Task: find the share of Na replaced by Li that gives NaRhO2 (R-3m) a lattice parameter c of 14.555 Å, within 0.060 Å. The answer comes from r2SCAN calculations done in the unnamed plane-wave code. A run can be set up at 0, 33.3, 66.7 and 100 %, but not at any other setting.

At 0 %, the first value is 15.321 Å. The first run used a setting at one end of the range, and its result was too high. Only settings on one side of it remain. The next run uses 33.3 % and gives 14.964 Å. A straight line through the last two points crosses the target at about 71 %. Of the available settings, 66.7 % is nearest. It gives 14.554 Å. That lies within the tolerance around the target of 14.555 Å. The search stops here.